I want to know at what biaxial strain in the (100) plane the maximum zone-centre phonon frequency without LO shift of SnSiO4 (Cmmm) comes to 910.8 cm⁻¹, within 6.0 cm⁻¹, and I determine this from PBE calculations run in CP2K 2026.2. For this check, calculations are possible at -4.5, -3, -1.5 and 0 % only, and I cannot add intermediate settings.

A first calculation at -3 % yields 863.8 cm⁻¹. The value is below the target. With only one point I cannot tell which way to move, so I ran a second calculation at -1.5 %, which gives 823.6 cm⁻¹. A linear estimate from the last two points puts the target near -4.8 %. I ran the closest setting, -4.5 %, and got 908.4 cm⁻¹. That meets the target within tolerance. I ended the search after three runs.